Determination of the pressure required for a target lattice parameter a in Mn2Ni2N (Cmmm)

Calculations at the PBE level with VASP 6.6.1 were used to find the pressure for which the lattice parameter a of Mn2Ni2N (Cmmm) equals 6.00 Å to within 0.01 Å. The available settings are restricted to 0, 3, 6 and 12 GPa.

A value of 6.09 Å resulted from the initial run at 0 GPa.

The value obtained so far was too high. Since pressure usually shortens the lattice parameters, the search moved to 6 GPa, which gave 6.00 Å.

The target of 6.00 Å is thus met within the tolerance, and the search was concluded after two runs.